Using PBEsol in Quantum ESPRESSO 7.5, we calculate the electron affinity of 10 films that contain cadmium one at a time until one lies within 0.04 eV of 3.90 eV. The table below lists the band gap of each candidate from earlier calculations.

```json
[
  {"candidate": "Cd5Se2S3(100)", "crystal structure": "I-4m2", "film": "4.2 Å", "band gap (eV)": 1.859},
  {"candidate": "Mg2Cd3O5(001)", "crystal structure": "–", "film": "12 Å, Mg at the surface", "band gap (eV)": 0.539},
  {"candidate": "Rb2CdCl4(100)", "crystal structure": "I4/mmm", "film": "13.0 Å", "band gap (eV)": 3.093},
  {"candidate": "MgCdSeS(11-20)", "crystal structure": "P3m1", "film": "6.3 Å", "band gap (eV)": 2.401},
  {"candidate": "CdSiN2(11-20)", "crystal structure": "R3m", "film": "4.7 Å", "band gap (eV)": 0.546},
  {"candidate": "ZnCd4Se3S2(100)", "crystal structure": "Imm2", "film": "4.2 Å", "band gap (eV)": 2.065},
  {"candidate": "ZnCd2Hg2S5(100)", "crystal structure": "Imm2", "film": "8.1 Å", "band gap (eV)": 1.127},
  {"candidate": "CdHgTeSe(11-20)", "crystal structure": "P3m1", "film": "8.9 Å", "band gap (eV)": 0.978},
  {"candidate": "Cd3TeSe2(10-10)", "crystal structure": "P6_3mc", "film": "3.8 Å", "band gap (eV)": 1.499},
  {"candidate": "CdSnAs2(110)", "crystal structure": "I-42d", "film": "6.5 Å", "band gap (eV)": 0.249}
]
```

Earlier results for films that contain cadmium show that those with a larger band gap mostly have a smaller electron affinity. This guides the choice of the next candidate.

We start with MgCdSeS(11-20) and obtain an electron affinity of 3.74 eV. The result falls short of the target. We pick a crystal with a smaller band gap, ZnCd4Se3S2(100) at 2.065 eV, and obtain 3.77 eV. A straight line through the last two results puts the target at a band gap of about 0.609 eV. Of those left, CdSiN2(11-20) comes nearest (0.546 eV), and it gives 4.66 eV. The last two results, joined by a straight line, point to a band gap near 1.843 eV. Running Cd5Se2S3(100), whose band gap of 1.859 eV is the nearest among those left, gives 3.88 eV. The result matches the target of 3.90 eV, so this is the crystal sought. The search ends after four runs.